The question here is which of 11 crystals of space group I-4m2 reaches a degree of spin polarisation near the Fermi level of 37.7 %, give or take 2.0 %. We calculated the degree of spin polarisation near the Fermi level one candidate at a time, using PBEsol in GPAW. The structures we used were relaxed beforehand with a different method, PBE. We already have the mean atomic mass for all candidates. It is given in the following table.

| candidate | mean atomic mass (u) |
|---|---|
| FeCoPt2 | 126.23 |
| Li2CrFeO4 | 23.21 |
| TiNbO4 | 34.13 |
| FeCoNi2 | 58.04 |
| Li2MnFeO4 | 23.58 |
| ZrTiCoSi2 | 50.84 |
| FeCoPd2 | 81.90 |
| CeCuAgGe2 | 91.36 |
| Li2FeNiO4 | 24.05 |
| MnFePt2 | 125.24 |
| LaMnCoGe2 | 79.61 |

Among crystals of space group I-4m2, earlier results show that a higher degree of spin polarisation near the Fermi level is mostly found where the mean atomic mass is higher. This guided our choice.

First we calculated FeCoNi2: 67.6 %. This is too high, so next we tried a crystal with a lower mean atomic mass: Li2CrFeO4, whose mean atomic mass is 23.21 u. It gives 14.4 %. Drawing a straight line through the two latest results, we expect the target near a mean atomic mass of 38.46 u. The closest remaining candidate is TiNbO4 at 34.13 u, which gives 64.1 %. A straight line through the last two results puts the target at a mean atomic mass of about 28.33 u. Of the candidates left, Li2FeNiO4 comes nearest (24.05 u), and it gives 37.0 %. That is close enough, so this is the one.